At which pressure does the lattice parameter a of ScInN2 (R-3m) reach 3.227 Å, to within 0.002 Å? Calculations with PBEsol in Quantum ESPRESSO can answer that. Here the choice is restricted: a run can be set up at 0, 2, 4 and 8 GPa, but nowhere else.

A first calculation is made at 0 GPa. It returns 3.246 Å. It is well established that pressure usually shortens the lattice parameters. Given that the current value is too high, 2 GPa is the natural next choice, and it yields 3.236 Å. The last two points, joined by a straight line, suggest about 3.8 GPa. Taking the nearest setting, 4 GPa, the result is 3.226 Å. That meets the target within the tolerance, so no further runs are needed.